The workflow varies the biaxial strain in the (0001) plane for ZrReTeS3 (P3m1). It stops when the calculated mean nearest-neighbour distance is within 0.001 Å of 2.537 Å. All runs use PBE+D3(BJ) in VASP. The available settings are limited to -1.2, 0, +1.2 and +2.4 %.

Run one uses 0 %. It yields 2.531 Å.
The current value is too low. It is known that stretching a crystal usually moves its atoms apart. The search therefore moves to +1.2 %, which gives 2.536 Å.
The target of 2.537 Å is reached within the tolerance. The search stops after two runs.